Crystals of three elements selected by their volume per atom

We ask which of 14 crystals of three elements has a volume per atom of 25.58 Å³, within 1.00 Å³. The volume per atom is calculated with PET-OMat-S in UPET, one candidate at a time. For every candidate, the mean atomic mass is known in advance and is given in the following table.

| candidate | structure | mean atomic mass (u) |
|---|---|---|
| Si4Ge5Sn | Imm2 | 59 |
| ZrCu2Si2 | I4/mmm | 55 |
| ZrHf4N5 | Immm | 88 |
| HfTi2N | Cmmm | 72 |
| Li6VCl8 | Fm-3m | 25 |
| CoNiSi4 | C2/m | 38 |
| EuTa2O6 | P4/mmm | 68 |
| SiSnC8 | P1 | 24 |
| Ba2CuSe3 | P-6 | 96 |
| MgHgTe2 | I-42d | 120 |
| Mg6TeSe5 | C2/m | 56 |
| Ge8Te7S | Pmmm | 94 |
| Hf4CoP | P4/mcc | 134 |
| HfTiO4 | P4/mmm | 48 |

Earlier results for crystals of three elements show that those with a higher mean atomic mass mostly have a larger volume per atom. This trend guides the choice among the candidates.

We begin with Si4Ge5Sn, for which the calculation gives 23.29 Å³. As the value is too low, the next candidate should have a higher mean atomic mass. For EuTa2O6, with 68 u, the calculation gives 14.02 Å³. Contrary to the expected tendency, EuTa2O6 lies further from the target. The mean atomic mass alone does not decide the outcome, and we continue. Since the value is too low, we move to a crystal with a higher mean atomic mass, namely Ba2CuSe3 at 96 u. Its result is 40.49 Å³. This is too high, so a crystal with a lower mean atomic mass is chosen next: HfTi2N, with a mean atomic mass of 72 u. It gives 14.90 Å³. From a linear estimate based on the last two results, the target should lie at a mean atomic mass near 82 u. The nearest remaining candidate, ZrHf4N5 at 88 u, gives 11.75 Å³. For ZrHf4N5, the value moved the wrong way despite its mean atomic mass, which shows that other factors play a part. The search goes on. Since the value is too low, we move to a crystal with a higher mean atomic mass, namely Ge8Te7S at 94 u. Its result is 26.20 Å³. Since this result falls within the tolerance, this is the crystal that was sought, found after six runs.